I looked for the pressure at which CaMg2HgO4 (R3m) has a lattice parameter a of 3.1736 Å, allowing 0.0080 Å either way, using PET-OMat-S+D3(BJ) in UPET. Please keep in mind that the runs are restricted to 0, 5, 10, 15 and 20 GPa.

A first run at 0 GPa gave a value of 3.1904 Å. It is known that pressure usually shortens the lattice parameters. As the value was too high, the next run used 10 GPa, and the result was 3.1176 Å. With the target between the values at 0 GPa and 10 GPa, I chose 5 GPa in between. It gave 3.1511 Å. Neither 0 GPa nor 5 GPa gives a result within the tolerance, although these two settings are neighbours and their results lie on either side of 3.1736 Å. Of the two, 0 GPa comes closest with 3.1904 Å. Interpolating linearly between them would put 3.1736 Å at about 2.1 GPa.